The question addressed was at what share of Sn replaced by Ge the band gap of MgSn3O4 (Amm2) would be 1.007 eV, with a tolerance of 0.010 eV. It was answered by a series of rVV10 calculations in VASP. Only the settings 0, 33.3, 66.7 and 100 % were accessible to the calculations.

A first calculation was carried out at 66.7 % and gave 1.246 eV. Being too high, the result called for a second run, since one run alone did not indicate the direction. At 33.3 %, the value was 1.005 eV. The value was within the tolerance, so the search concluded after two runs.